This section determines the biaxial strain in the (010) plane for which AlGa3P4 (Cm) attains a density of 3.801 g/cm³, to within 0.010 g/cm³, using PBEsol calculations in VASP. The calculations are possible at the settings -2, -1, 0, +1 and +2 % and at no others.

As a starting point, a run at 0 % yields 3.703 g/cm³. Stretching a crystal usually lowers its density, as is known from physics. With the current value too low, this fixes the side on which the next setting lies, and -2 % was therefore run. Its result was 3.808 g/cm³. This is within the tolerance, and the search ends here after two runs.